On the share of Hf replaced by Zr at which HfO2 (P4_2/nmc) attains a set density

The share of Hf replaced by Zr is to be found at which HfO2 (P4_2/nmc) has a density of 6.6 g/cm³, within 0.2 g/cm³. Calculations are done with PBEsol in VASP. Runs can be performed at the following settings only: 0, 25, 50, 75 and 100 %.

At 0 %, the first result is 10.8 g/cm³. The result from the first run, made at one end of the settings, is too high. The search is thus confined to one side, and 25 % follows. The value obtained is 9.6 g/cm³. Not far enough yet. Continuing in the same direction, the run at 50 % gives 8.4 g/cm³.

The last change moved toward the target without reaching it. At 75 %, further along, 7.3 g/cm³ is obtained. A linear estimate from the last two runs puts the target near 91 %. The closest setting available is 100 %, which gives 6.1 g/cm³. The search ends without a match. Between 75 % and 100 %, which are adjacent settings, the target of 6.6 g/cm³ is crossed, but neither result is within the tolerance. Closest: 100 %, giving 6.1 g/cm³. By linear interpolation, the target would be reached at about 90 %.